For GaAlN2 (R3m), the share of Ga replaced by Sc is sought at which the density comes to 4.714 g/cm³, with a tolerance of 0.070 g/cm³. Each run is a PET-MAD-S 1.6 calculation in UPET 0.3.1. Calculations are available only at 0, 33.3, 66.7 and 100 %.

The initial run is made at 100 % and gives 3.344 g/cm³. A value that is too low at the extreme setting of the range leaves only one direction open. The search continued with 33.3 % and obtained 4.246 g/cm³. The last step went in the right direction but not far enough, so the next run is made further on, at 0 %. It gives 4.745 g/cm³. This meets the target 4.714 g/cm³ within the tolerance, and no further run is needed.